**Looking through crystals that contain selenium for a given refractive index**

So here's the problem: of 12 crystals that contain selenium, which one has a refractive index of 2.55, to within 0.02? We'll compute the refractive index one candidate at a time, with PBE in VASP. Each candidate's band gap is already known from earlier calculations, and the table shows them.

| candidate | structure | band gap (eV) |
|---|---|---|
| Mg3Se2S | P3m1 | 2.590 |
| SrSe | rock salt | 2.233 |
| Na2SeO4 | Fddd | 3.326 |
| MgSe | rock salt | 1.754 |
| CaSe | rock salt | 2.081 |
| Mg3Zn2CdSe3S3 | Cm | 1.653 |
| TaCu3Se2S2 | Cmm2 | 1.704 |
| NbCu3Se2S2 | Cmm2 | 1.459 |
| Ba4SeO3 | Pm-3m | 1.908 |
| CsNaSe | P4/nmm | 2.030 |
| Mg4TeSe3 | P-43m | 2.086 |
| RbAuSe | Cmcm | 1.719 |

The choice is guided by earlier results for crystals that contain selenium, in which a larger band gap mostly came with a lower refractive index.

The first candidate is CaSe, which gives 2.37. The value is below the target, so we move to MgSe, with its smaller band gap of 1.754 eV. It gives 2.56. That meets the target of 2.55 within the tolerance, so this crystal is the answer. The search took two runs.